FeTe (Cmme): finding the biaxial strain in the (001) plane that gives a chosen strain normal to the plane

We seek the biaxial strain in the (001) plane at which the strain normal to the plane of FeTe (Cmme) comes to −0.751 %, within 0.200 %. Each run is a calculation with rev-vdW-DF2 in VASP 6.6.1. Runs are possible at -2.4, -1.2, +1.2 and +2.4 % and at no other setting.

We begin at −2.4 %. The result is 2.075 %. The value so far is too high. It is known that a crystal that is stretched in a plane usually gets thinner across it. The next setting is therefore −1.2 %, on the side this points to. It gives 0.937 %. By a linear estimate, the target lies at about +0.6 %. The closest setting we can use is +1.2 %, which gives −0.887 %. This meets the target of −0.751 % within the tolerance. The search stops after three runs.

The runs discussed so far are summarised in the table below, in the sequence in which they were performed.

```
strain (%)  normal strain (%)
−2.4                    2.075
−1.2                    0.937
1.2                    −0.887
```